WC (WC type): adjusting the pressure to reach a given density

Using UPET and PET-OMat-S, we look for the pressure at which the calculated density of WC (WC type) equals 15.583 g/cm³, allowing a deviation of 0.010 g/cm³. The calculations in this exercise can only be run at the following settings: 0, 2.5, 5 and 7.5 GPa.

A first run at 0 GPa gives a value of 15.379 g/cm³. Since the value is too low and pressure raises the density, there is no need to test settings on the other side. The next run, at 5 GPa, produces 15.580 g/cm³. The value 15.580 g/cm³ at 5 GPa meets the target, so we stop here, having made two runs.